Take Hf2GeO6 (C222). Which biaxial strain in the (100) plane gives it a volume per atom of 22.04 Å³, to within 0.03 Å³? We'll find out by running PBE in VASP. We can't pick any setting we like. We can run at -2, -1, 0, +1 and +2 %, and only there.

At 0 %, the result is 22.18 Å³. That's our starting point.

Our value is too high. Because stretching a crystal usually gives it more volume, the next step is -2 %. It gives 21.88 Å³.

A linear estimate from the last two runs says about -0.9 %. Closest available is -1 %. It gives 22.04 Å³.

This one is within the tolerance. So we are finished. It took three runs.